### Search for the biaxial strain in its plane that gives WMo3O12 (single layer) a target film height

At which biaxial strain in its plane does WMo3O12 (single layer) have a film height of 6.50 Å? A deviation of up to 0.02 Å is accepted. The search uses PBE calculations run in CP2K. Runs are possible only at the following settings: -2, -1, 0, +1 and +2 %.

At 0 %, the first run gives 6.42 Å.
The value is too low. A single run cannot show the direction. So a second run is made at +2 %, giving 6.25 Å.
The last two results define a straight line. It meets the target near -0.9 %. The next run is at -1 %, the nearest available setting, and gives 6.50 Å.
This value is within the tolerance around the target of 6.50 Å. The search is complete after three runs.

All runs from this protocol are collected in the following table. They appear in the order of execution.

```
strain (%)  height (Å)
0                 6.42
2                 6.25
-1                6.50
```